This search looks for the strain along [1-100] under uniaxial stress that brings the Fermi velocity of MoN (NiAs type) to 6.750 ×10⁵ m/s within 0.009 ×10⁵ m/s. All runs use PBE in Quantum ESPRESSO. We can run the calculations at -4.5, -3, -1.5 and 0 %, and at no other settings.

Starting at 0 %, the calculation gives 6.769 ×10⁵ m/s.

Starting from an end setting gave a result that is too high. The search therefore proceeds in the one direction left open, to -1.5 %, where the result is 6.747 ×10⁵ m/s.

With this result inside the tolerance, no further runs are needed.

For exactly 6.750 ×10⁵ m/s, the interpolated setting is about -1.30 %.